Here is a search problem. For ZrHfTiGeO8 (I-4), at which biaxial strain in the (001) plane does the mean nearest-neighbour distance come to 1.870 Å within 0.001 Å? The runs use PET-MAD-S 1.6+D3(BJ) in UPET. Only the settings 0, +0.8, +1.6 and +2.4 % are open to us, so we work with these.

We start at 0 %. The result is 1.862 Å. So far the result is too low. Here it helps that stretching a crystal usually moves its atoms apart. Following that, we move to +1.6 %, which gives 1.878 Å.

From the last two results, a straight line suggests about +0.80 %. So we try +0.8 %, the nearest available setting. The result is 1.870 Å. This meets the target of 1.870 Å within the tolerance, which took three runs in all.